In this example, the question is which of 12 crystals that contain selenium has a density of 6.6 g/cm³, within 0.1 g/cm³. We calculate the density for one candidate at a time, using PBE+D3(BJ) in VASP 6.6.1.

The mean atomic mass of each candidate is already known, as listed in the table below.

| candidate | mean atomic mass (u) |
|---|---|
| NbMoTe2Se2 (Pm) | 100.33 |
| VMoSe2S2 (P-6m2) | 61.49 |
| ReSeS (P-6m2) | 99.08 |
| TiSnSe3S (Cm) | 72.59 |
| WSeS (P6_3mc) | 98.29 |
| Al2Tl2Se3S (P3m1) | 91.46 |
| NbBiSe2S2 (P3m1) | 87.32 |
| Sb8Se3S9 (Pm) | 74.98 |
| HfVSe2S2 (P-3m1) | 75.25 |
| HfTiTe2Se2 (P2/m) | 106.58 |
| Ga2Tl2TeSe3 (P3m1) | 114.09 |
| Sb4Te3Se3 (C2/m) | 110.68 |

For crystals that contain selenium, earlier results show a common pattern: when the mean atomic mass is higher, the density is mostly higher as well. Let's use that to pick candidates.

As a first try, Sb8Se3S9 gives 5.2 g/cm³.

Because the result is too low, we choose Al2Tl2Se3S, whose mean atomic mass of 91.46 u is higher. Its result is 5.8 g/cm³.

Next, we draw a straight line through the last two results. It meets the target near a mean atomic mass of 113.43 u, so we take Ga2Tl2TeSe3, the closest remaining candidate at 114.09 u, and get 6.6 g/cm³.

This crystal matches the target, which ends the search after three runs.